# Search over pressure for a target mean nearest-neighbour distance in MgAl2GeC (P3m1)

For MgAl2GeC (P3m1), the pressure was sought at which the mean nearest-neighbour distance equals 2.255 Å to within 0.002 Å, using GPAW with PBEsol. No settings other than 0, 1.5, 3, 4.5 and 6 GPa are accessible in the calculations.

The search was started at 0 GPa, where a value of 2.285 Å was obtained.

It is known that pressure usually brings the atoms closer together. Because the current value is too high, 1.5 GPa was chosen next, and it yielded 2.274 Å.

From a straight line through the last two points, the target is expected at approximately 4.1 GPa, so the nearest available setting, 4.5 GPa, was used next, giving 2.255 Å.

This is within the tolerance of the target, and the search was ended after three runs.

For reference, the runs described above are tabulated below in order of execution.

```
pressure (GPa),mean nearest-neighbour distance (Å)
0,2.285
1.5,2.274
4.5,2.255
```